Selecting from crystals of space group R3 that contain oxygen by maximum zone-centre phonon frequency without LO shift

Using MACE-MPA-0 in MACE 0.3.16, candidates from 11 crystals of space group R3 that contain oxygen are calculated one after another to find a maximum zone-centre phonon frequency without LO shift of 616.63 cm⁻¹, within 10.00 cm⁻¹.

The table below lists the mean nearest-neighbour distance for each candidate, taken from earlier calculations.

```
candidate,mean nearest-neighbour distance (Å)
K2NbBiO6,2.17
Mg2ZrSiO6,1.90
Li2TiWO6,1.91
YAl2Ga5O12,1.94
LaAl2GaO6,1.97
LaLuScAlO6,2.04
Na3TaH6O7,1.48
InCuSn2O6,2.06
ZnCdSn2O6,2.09
Li2BiAsO6,1.94
Li2NbAsO6,1.92
```

The choice draws on earlier results for crystals of space group R3 that contain oxygen: those with a larger mean nearest-neighbour distance mostly show a lower maximum zone-centre phonon frequency without LO shift.

The search opens with LaAl2GaO6, which gives 712.74 cm⁻¹.

This is too high, so a crystal with a larger mean nearest-neighbour distance is next: LaLuScAlO6, with 2.04 Å. It gives 642.21 cm⁻¹.

A straight line through the last two results puts the target at a mean nearest-neighbour distance of about 2.07 Å. Of those left, InCuSn2O6 comes nearest (2.06 Å), and it gives 565.43 cm⁻¹.

After three runs, the screen ends without a match. Going by the results so far and the rule that guided the search, the wanted crystal should have a mean nearest-neighbour distance between 2.04 Å and 2.06 Å, yet none of the untried candidates falls in that range. The closest result was that of LaLuScAlO6, with 642.21 cm⁻¹.